Finding the biaxial strain in the (0001) plane that sets the band gap of Si7SnC8 (P3m1)

Goal: find the biaxial strain in the (0001) plane that gives Si7SnC8 (P3m1) a band gap of 0.94 eV, to within 0.04 eV. Each run is an r2SCAN calculation in the unnamed plane-wave code. The search is limited to -2.4, -1.2, 0, +1.2 and +2.4 %. Runs at other settings are not possible.

We start at −2.4 %. The result is 0.83 eV. After a first run at the end of the range that came out too low, only one direction is left. 0 % gives 1.18 eV.

The linear estimate is about −1.6 %. We use −1.2 %, the nearest setting, and obtain 1.02 eV. Neighbouring settings −2.4 % and −1.2 % bracket the target of 0.94 eV. Neither result is close enough. The nearer one is −1.2 %, with 1.02 eV. A straight line between them meets the target at about −1.7 %.